Which of 9 crystals that contain lutetium has a band gap of 3.573 eV, within 0.090 eV? We calculate the band gap for one candidate at a time, with PBE in VASP. r2SCAN provides the relaxed structures. The calculations here start from them.

We already know the mean atomic mass for each candidate:

```
candidate      structure  mean atomic mass (u)
LuScTi2O7           C2/c                  38.9
LuTaO4             P-4m2                  70.0
LuScTi2O7             C2                  38.9
LuScSi2O7             C2                  35.3
LuInSi2O7             C2                  41.6
LuScTi2O7           C2/m                  38.9
Lu2Sc2Ga2InN7       Imm2                  56.6
LuYSi2O7              C2                  39.3
LuVO4             I4_1/a                  48.3
```

The choice follows a trend from earlier results for crystals that contain lutetium: a higher mean atomic mass mostly comes with a smaller band gap.

1. Candidate one is LuScTi2O7 (C2). The calculation gives 3.689 eV.
2. Too high. LuYSi2O7 has a higher mean atomic mass, 39.3 u. Its result is 4.843 eV.
3. Against expectation, LuYSi2O7 takes us further from the target. Other factors besides the mean atomic mass matter. We keep searching. We need a lower value, so we move to a higher mean atomic mass. LuVO4 has 48.3 u and gives 2.545 eV.
4. Fit a straight line to the last two results. The target sits at a mean atomic mass of about 44.3 u. LuInSi2O7, with 41.6 u, is the best match left and yields 3.628 eV.

That matches the target of 3.573 eV, and we stop here after four runs.